At which biaxial strain in the (001) plane does the band gap of Ge2SiN4 (P2_1/m) reach 3.05 eV, within 0.04 eV? To answer this I ran calculations with LAK in VASP 6.6.1. For the structures themselves, I relied on an earlier relaxation with PBE. Only the settings -3, -1.5, 0, +1.5 and +3 % can be run, and no values in between.

The first run, at 0 %, gave 3.57 eV. This value is too high. As one run does not show which way to go, I tried -3 % next, which gave 3.78 eV.

The value moved the wrong way. Going instead to +3 %, on the opposite side, gave 3.04 eV. As this is within the tolerance, no further runs were needed. The search took three runs in total.